# A wanted effective electron mass among crystals that contain scandium

Among 12 crystals that contain scandium, which one comes to an effective electron mass of 2.30 mₑ, within 0.07 mₑ? To find out, PW91 calculations are run in GPAW 26.7.0, one crystal at a time. Structural relaxation was done first, with PBEsol, and the calculations here were run on the resulting structures. Earlier calculations give the following values of band gap for the candidates.

```
candidate,structure,band gap (eV)
ScAl6GaN8,P1,3.7
ScAl2GaO6,R3,4.7
ScGaO3,R3c,4.0
LuScSi2O7,C2,4.7
CuScO2,P6_3/mmc,2.4
LiScTe2,R-3m,0.4
Sc2InN3,P-3m1,1.1
ScGaSi2O7,C2,4.2
Na2Li2ScNbN4,Pm,1.0
ScInCu2O4,P312,1.3
Sc2AsPO8,I-4m2,4.0
LaScSi2O7,C2,4.8
```

The choice is guided by a trend seen earlier for crystals that contain scandium. Those with a larger band gap mostly show a larger effective electron mass. The search begins with ScAl2GaO6, whose effective electron mass is 0.48 mₑ. The value falls short, so the next choice is LaScSi2O7, with a larger band gap of 4.8 eV. It comes out at 2.30 mₑ. That matches the target 2.30 mₑ within the tolerance, and the search ends after two runs.